Question: which of the 8 crystals that contain silicon reaches a mean nearest-neighbour distance of 1.972 Å, within 0.030 Å? It is answered by calculating one candidate at a time with SevenNet-l3i5 in SevenNet.

Known in advance is the mean atomic mass of every candidate:

```
candidate,mean atomic mass (u)
Co4SiGe3 (R3),60.21
Au4Si3Ge3 (P-6m2),109.00
SiGe (R-3m),50.36
SiGeSn2O8 (I-4),38.84
SrAuSi3 (I4mm),73.77
PdPt3Si3Ge (Pm),106.07
NiSi (Pnma),43.39
La2MnFeSi2 (P-4m2),74.13
```

To choose the next candidate, use the trend seen earlier for crystals that contain silicon: those with a higher mean atomic mass mostly have a larger mean nearest-neighbour distance.

1. First comes SiGe. Its mean nearest-neighbour distance is 2.392 Å.
2. Since the value is too high, the search moves to a lower mean atomic mass. The choice is SiGeSn2O8 (38.84 u), which gives 1.799 Å.
3. The straight line through the last two points meets the target at a mean atomic mass near 42.20 u. The candidate closest to this is NiSi (43.39 u): 2.287 Å.

Final answer: not found. The search aimed at 1.972 Å and was guided by a rule which, with the results in hand, puts the required mean atomic mass between 38.84 u and 43.39 u. Every untried candidate lies outside this range. Over the three runs, the closest result was 1.799 Å, for SiGeSn2O8.